Setting the lattice parameter b of ReMo3Se3S5 (Pm) by share of Se replaced by Te

Which share of Se replaced by Te gives ReMo3Se3S5 (Pm) a lattice parameter b of 3.2559 Å? A deviation of up to 0.0050 Å is accepted. The lattice parameter b is calculated with rev-vdW-DF2 in VASP. Calculations can be done for 0, 33.3, 66.7 and 100 % and for no other setting.

Start at 0 %. This gives 3.2129 Å. The result is too low, and the first run sat at the edge of the range. So only one direction is left. Running 66.7 % gives 3.2689 Å. Of the runs at 0 % and 66.7 %, one is above the target and one below. The next run, at 33.3 %, between the two, gives 3.2559 Å. This is within the tolerance. The search ends.